## Locating a prescribed ionisation energy within films that contain magnesium

Target: an ionisation energy of 6.13 eV, within 0.09 eV. Candidates: 11 films that contain magnesium. Method: PBEsol+D3(BJ) in GPAW, one candidate per run. The structures used here come from a prior relaxation with PBEsol.

From earlier calculations, the band gap is known for each candidate. The values are:

```json
[
  {"candidate": "CaMg2Bi2(0001)", "crystal structure": "P-3m1", "film": "15.2 Å", "band gap (eV)": 0.667},
  {"candidate": "MgZn3O4(11-20)", "crystal structure": "P3m1", "film": "8.1 Å", "band gap (eV)": 1.644},
  {"candidate": "MgCdSe2(110)", "crystal structure": "Pmn2_1", "film": "7.6 Å", "band gap (eV)": 1.040},
  {"candidate": "MgSiAs2(11-20)", "crystal structure": "P3m1", "film": "8.0 Å", "band gap (eV)": 0.612},
  {"candidate": "MgZn2SeS2(11-20)", "crystal structure": "P3m1", "film": "7.8 Å", "band gap (eV)": 2.487},
  {"candidate": "MgO(10-10)", "crystal structure": "wurtzite", "film": "11.4 Å", "band gap (eV)": 2.784},
  {"candidate": "Mg4AlSb(11-20)", "crystal structure": "R-3m", "film": "4.7 Å", "band gap (eV)": 0.401},
  {"candidate": "MgS(110)", "crystal structure": "rock salt", "film": "20.1 Å", "band gap (eV)": 1.769},
  {"candidate": "MgZnTe2(11-20)", "crystal structure": "P3m1", "film": "11.0 Å", "band gap (eV)": 2.082},
  {"candidate": "MgCdTeS(11-20)", "crystal structure": "P3m1", "film": "6.5 Å", "band gap (eV)": 2.072},
  {"candidate": "LiMgN(101)", "crystal structure": "P4_2/mmc", "film": "11.5 Å", "band gap (eV)": 1.280}
]
```

The search is guided by earlier results for films that contain magnesium, in which a larger band gap mostly came with a higher ionisation energy. Run 1: MgZn3O4(11-20), with an ionisation energy of 5.94 eV. Below target, so the next candidate is MgS(110), with a larger band gap of 1.769 eV. It gives 5.06 eV. The result for MgS(110) runs against the expected trend. The band gap does not fully determine the outcome. Further candidates follow. Since the value is below the target, the search moves to a larger band gap. MgZn2SeS2(11-20), at 2.487 eV, yields 6.10 eV. This crystal is the one sought, and the search stops after three runs.